# Screening of point defects in crystals that contain nitrogen for a target substitution energy

Among 12 point defects in crystals that contain nitrogen, a crystal with a substitution energy of 5.1 eV within 0.2 eV is sought. The substitution energy is calculated for one candidate at a time, with PBEsol in VASP. For each candidate, the change in volume per atom has been obtained in earlier calculations. The values are as follows.

```
candidate,crystal structure,defect,change in volume (%)
Y3InN4,R-3m,"Cd-doped, cell of 32 atoms",-0.351
Sc3Al2N5,C2/m,"C-doped, cell of 30 atoms",0.744
Si3Ge3N8,C2,"C-doped, cell of 28 atoms",1.151
Sc3InN4,Pmmm,"Ga-doped, cell of 32 atoms",-1.593
MoN2,P6_3/mmc,"Nb-doped, cell of 24 atoms",0.999
Ga5InN6,R3,"Si-doped, cell of 24 atoms",-0.476
NbMo3N4,P-6m2,"Zr-doped, cell of 32 atoms",0.786
ZrHf5N6,P2/m,"Cl-doped, cell of 24 atoms",3.887
Si2N2O,Cmc2_1,"Ga-doped, cell of 30 atoms",2.481
ScInN2,P4/mmm,"Si-doped, cell of 32 atoms",-1.935
Ti2CrCN2,P-3m1,"O-doped, cell of 24 atoms",-0.564
TaN,P-62m,"Zr-doped, cell of 36 atoms",0.483
```

A trend is known from earlier results for point defects in crystals that contain nitrogen: a larger change in volume per atom mostly goes with a higher substitution energy. It is applied here to guide the choice.

Calculation of the first candidate, Zr-doped NbMo3N4, yields −0.2 eV. With the result too low, Cl-doped ZrHf5N6 is calculated next, as its change in volume per atom of 3.887 % is larger. The value obtained is 5.1 eV. The target of 5.1 eV is met, so this is the crystal that was looked for.